This search looks for the biaxial strain in the (001) plane that brings the band gap of SnPb4Se5 (I4/mmm) to 0.40 eV, to within 0.01 eV, using RPBE calculations in SIESTA 5.4.2. Calculations can be performed at -2, -1, 0, +1 and +2 % only.

The initial run is made at 0 % and gives 0.43 eV. The result lies above the target. To find the direction, a second run at -2 % is needed, and it gives 0.29 eV.

Since the runs at -2 % and 0 % bracket the target, the next run is placed at -1 %. The result is 0.36 eV. Between -1 % and 0 % the result passes the target of 0.40 eV, but both values stay outside the tolerance and no further setting is available. The best result is 0.43 eV, at 0 %. A straight line through the two results reaches the target at about -0.4 %.